The aim is to identify, among 11 crystals of space group C2/c, a crystal whose volume per atom is 23.737 Å³ to within 0.500 Å³. Candidates are calculated one after another with PBEsol using Quantum ESPRESSO.

The candidates and their known mean atomic mass are as follows.

| candidate | mean atomic mass (u) |
|---|---|
| Ga2O3 | 37.5 |
| RbReN2F2 | 56.3 |
| BiSbO4 | 65.8 |
| KSbS2 | 56.2 |
| Al2O3 | 20.4 |
| ScBiS2 | 79.5 |
| Li2PbO3 | 44.8 |
| CaCoSi2O6 | 25.1 |
| In2O3 | 55.5 |
| La2SO6 | 45.1 |
| CaFeSi2O6 | 24.8 |

Among crystals of space group C2/c, a higher mean atomic mass has mostly gone with a larger volume per atom in earlier results, and the search uses this as a guide. Al2O3 is taken first. Its volume per atom comes out as 11.704 Å³. This result is too low. A crystal with a higher mean atomic mass is therefore next. This is RbReN2F2, with a mean atomic mass of 56.3 u. It gives 16.762 Å³. Since the result is below target, ScBiS2 is chosen for its higher mean atomic mass of 79.5 u. It gives 23.907 Å³. The search therefore ends with this crystal, having required three runs in total.